The task is to pick out, from 13 crystals that contain chromium, one with a Debye temperature of 284.55 K within 20.00 K. The candidates are calculated singly with PET-OMat-S in UPET. The table below collects the mean nearest-neighbour distance of each candidate, taken from earlier calculations.

```
candidate,mean nearest-neighbour distance (Å)
Zr2CrMo5N8 (P2/m),2.159
CrW3 (Fm-3m),2.698
TiCr2Ga5 (I4/mmm),2.630
VCrMo4N6 (P3m1),2.127
Cr2Ga (I4/mmm),2.472
CrGaP (P-62m),2.431
MnCrBi2 (P-3m1),2.868
NaCrTeS4 (P2/m),2.531
CrRuO3 (R3c),2.020
LiCrTe2 (P-3m1),2.810
Cr4GaInC2 (P-6m2),2.174
CrMoSb4 (P2/m),2.721
HfNb2CrC4 (R3m),2.203
```

In earlier results for crystals that contain chromium, those with a larger mean nearest-neighbour distance have tended to show a lower Debye temperature, and we use that to choose the next candidate.

1. The first candidate is Cr2Ga, and it gives 476.86 K.
2. The result is above the target, so the next pick has a larger mean nearest-neighbour distance. That is LiCrTe2, with 2.810 Å, and it gives 285.51 K.

This is the one we were looking for, found after two runs.